### The mean nearest-neighbour distance of Ga3AlAs4 (P-43m) as a function of pressure

The aim is to find the pressure that brings the mean nearest-neighbour distance of Ga3AlAs4 (P-43m) to 2.4170 Å, to within 0.0030 Å. Calculations use rSCAN in VASP 6.6.1. Runs can only be done at 0, 2, 4 and 6 GPa.

First, at 0 GPa: 2.4567 Å. Next comes 4 GPa, chosen because pressure usually brings the atoms closer together and the value so far is too high. This run gives 2.4155 Å. Since this falls within the tolerance, no further run is needed. For exactly 2.4170 Å, interpolation between runs suggests about 3.85 GPa.